# Strain along [11-20] under uniaxial stress as a means to set the band gap of Ga8Te2Se5S (P3m1)

This section finds the strain along [11-20] under uniaxial stress at which Ga8Te2Se5S (P3m1) has a band gap of 0.35 eV, within 0.01 eV. The runs use PBE+D3(BJ) in GPAW. Runs are available only at -1.5, -1, -0.5 and 0 %.

The first setting is 0 %. It gives 0.39 eV.

Too high a result at the end of the range leaves only one direction open. The first run gave such a result. The next run therefore uses −1 %. It yields 0.32 eV.

By a linear estimate from the last two runs, the target lies at about −0.57 %. The next run is at −0.5 %, the closest setting. It gives 0.35 eV.

The result is close enough to the target. The search took three runs.